This search covers 11 films with (010) faces. The goal is an ionisation energy of 7.557 eV within 0.070 eV, and candidates are calculated one after another using PBE0@PBE in GPAW. Keep in mind that the geometries come from an earlier relaxation with r2SCAN.

The band gaps of the candidates, known from earlier calculations, are as follows:

\begin{tabular}{lrrr}
\hline
candidate & crystal structure & film & band gap (eV) \\
\hline
Si2Ge3Sn(010) & Imm2 & 6.1 Å, H-capped & 2.329 \\
CsBaI3(010) & Pnma & 5.2 Å & 5.750 \\
Al2GaInSbAs3(010) & Cm & 8.3 Å & 2.314 \\
SnSiO4(010) & Cmmm & 12.9 Å & 4.156 \\
RbK2Cl3(010) & Immm & 6.4 Å & 6.789 \\
ZnCd2Te2Se(010) & Imm2 & 4.4 Å & 3.019 \\
CaCd2C3N6(010) & C2/m & 16.0 Å & 4.421 \\
Al2GaInN4(010) & Cm & 6.5 Å & 3.425 \\
Al3As2P(010) & Imm2 & 6.0 Å & 1.838 \\
AlGaIn4N6(010) & Cm & 5.1 Å & 1.978 \\
Zn2BeSeS2(010) & Imm2 & 16.7 Å & 4.423 \\
\hline
\end{tabular}

For films with (010) faces, previous results indicate that the ionisation energy mostly rises with the band gap: a larger band gap tends to mean a higher ionisation energy. The choice of candidate follows this trend.

1. First up is CsBaI3(010), with a calculated ionisation energy of 7.482 eV.
2. That is below the target, so the next candidate should have a larger band gap: RbK2Cl3(010), whose band gap is 6.789 eV. It gives 7.519 eV.

This crystal falls within the tolerance of the target, so the search ends with it.